Goal: find the pressure at which AgInTe2 (I-42d) has a minimum direct gap of 1.449 eV within 0.010 eV, using HSE12 calculations in VASP 6.6.1. Prior to these calculations, HSE06 was used to relax the structures. At settings other than 0, 1, 2, 3 and 4 GPa, no runs can be done.

A first calculation at 0 GPa returns 1.252 eV. With the first run at a limit of the range and its value too low, the remaining choices all lie on one side. The run at 2 GPa yields 1.360 eV.

Drawing a straight line through the last two points puts the target near 3.6 GPa, so 4 GPa comes next and gives 1.455 eV. The target of 1.449 eV is met within the tolerance, and the search is complete after three runs.

For reference, every run from the steps above is collected here, in order.

```
pressure (GPa)  minimum direct gap (eV)
0                                 1.252
2                                 1.360
4                                 1.455
```